# Screening films that contain tellurium for a target value of the ionisation energy

Among 11 films that contain tellurium, one is sought whose ionisation energy equals 4.825 eV within 0.030 eV. The candidates are calculated one after the other with WC in SIESTA. The structures entering these calculations were taken from an earlier relaxation with PBE. Earlier calculations give the following values of band gap for the candidates.

| candidate | crystal structure | film | band gap (eV) |
|---|---|---|---|
| Cd3Hg2Te4Se(100) | I-4m2 | 7.0 Å | 1.19 |
| Ge2SnTe2S(010) | Cm | 4.2 Å | 1.02 |
| MgCd2Te2Se(11-20) | P3m1 | 4.5 Å | 2.49 |
| ZnCdTe2(11-20) | P3m1 | 6.8 Å | 2.07 |
| HfReTe2S2(110) | Imm2 | 5.3 Å | 0.46 |
| K2SiPbTe4(010) | C2/m | 8.4 Å | 1.33 |
| AgSnTeSe(11-20) | R3m | 8.4 Å | 0.23 |
| HgTe(10-10) | P3_221 | 17.8 Å | 0.91 |
| MgZnCdTe3(11-20) | P3m1 | 4.5 Å | 2.56 |
| Zn5Te3Se2(11-20) | R3m | 4.3 Å | 2.73 |
| MgCd4TeS4(100) | I-4m2 | 6.4 Å | 1.25 |

Earlier results for films that contain tellurium show that those with a larger band gap mostly have a higher ionisation energy. This guides the choice of candidates. Starting with MgZnCdTe3(11-20), the calculated ionisation energy is 5.694 eV. The result lies above the target. The next choice is therefore HgTe(10-10), whose band gap of 0.91 eV is smaller. Its result is 4.824 eV. This lies within the tolerance, and the crystal is accordingly the one sought.